The aim is to find the biaxial strain in the (100) plane at which the volume per atom of ZrSiO4 (I4_1/a) reaches 9.678 Å³, within 0.020 Å³. This is determined by calculations with PBEsol in VASP 6.6.1. The runs are restricted to the settings -2, -1, 0, +1 and +2 %.

An initial calculation at 0 % resulted in 9.791 Å³. As the result is too high and stretching a crystal usually gives it more volume, the search was moved accordingly. With -2 %, 9.561 Å³ was obtained. A linear estimate from the last two results places the target near -1.0 %. The closest available setting is -1 %, which gave 9.676 Å³. The target of 9.678 Å³ is thereby met within the tolerance, and the search was stopped.